### A search among single layers for a chosen ionisation energy

The question was which of 10 single layers has an ionisation energy of 5.639 eV, within 0.020 eV. The ionisation energy had to be calculated with WC in SIESTA 5.4.2 for one candidate at a time. For the structures themselves, I relied on an earlier relaxation with PBE. From earlier calculations, the band gap of every candidate is already known. The values are as follows.

```
candidate      band gap (eV)
Ga2SeS                   2.0
AlGaIn2Te2Se2            0.5
Sb2TeSe2                 0.7
BiSb3Te2Se4              0.8
BiSbTeSe2                0.8
Bi3SbTe2Se4              0.9
GaSe                     1.8
SnSeS                    0.9
Bi2TeSe2                 1.1
GaS                      2.4
```

To choose the next candidate, I relied on earlier results for single layers: those with a larger band gap mostly show a higher ionisation energy.

For BiSbTeSe2, the first candidate, the result was 5.792 eV.

To bring the value down, the next crystal needed a smaller band gap. I took AlGaIn2Te2Se2, with 0.5 eV, and the result was 5.029 eV.

Joining the last two results by a straight line suggests a band gap of about 0.7 eV. I took Sb2TeSe2 (0.7 eV), the nearest of those left, and obtained 5.644 eV.

This is the crystal sought. The search took three runs in total.